## Volume per atom of crystals of three elements: search for a target value

Among 13 crystals of three elements, one with a volume per atom of 30.123 Å³ (tolerance 0.800 Å³) is sought. Each candidate is calculated in turn at the HSE06 level in the unnamed code. The following table lists the candidates with their mean atomic masses, which are known beforehand.

| candidate | structure | mean atomic mass (u) |
|---|---|---|
| Mg3BeTe4 | P-43m | 74.04 |
| Mg6Se5S | C2/m | 47.73 |
| Mg2TaO3 | Immm | 46.26 |
| In4Bi3Sb | I4mm | 151.00 |
| HfSiO4 | I4_1/amd | 45.10 |
| CoNiGe2 | Pmc2_1 | 65.72 |
| Ga3InP4 | Pm-3m | 55.99 |
| ScCrO3 | R3c | 28.99 |
| Ti2AlN | P6_3/mmc | 34.18 |
| Mg5CdS6 | C2/m | 35.52 |
| SrReF6 | R-3m | 48.48 |
| LaZnSi | P6_3/mmc | 77.46 |
| TiMoSi4 | C2/m | 42.69 |

The selection uses a trend from earlier results for crystals of three elements: where the mean atomic mass is higher, the volume per atom is mostly larger.

1. Ga3InP4 is calculated first and gives 17.835 Å³.
2. Too low. Moving to a higher mean atomic mass, the next run is LaZnSi (mean atomic mass 77.46 u), with a result of 22.579 Å³.
3. Below target. Next is In4Bi3Sb, with a higher mean atomic mass (151.00 u). Result: 30.201 Å³.

This is the required crystal. The search is complete after three runs.